Bi6Te3Se4S2 (P-1): adjusting share of Bi replaced by Sb to reach a required lattice parameter c

At which share of Bi replaced by Sb does the lattice parameter c of Bi6Te3Se4S2 (P-1) reach 10.1366 Å, within 0.0050 Å? This is answered by calculations with r2SCAN+D3(BJ) in VASP. For this question, the available settings are 0, 33.3, 50, 83.3 and 100 % only.

At 83.3 %, the starting point, the result is 10.0948 Å. The value is too low. To learn which way it moves, a second run is made at 33.3 %, and the result is 10.1336 Å. The target is reached within the tolerance after two runs, and the search ends here.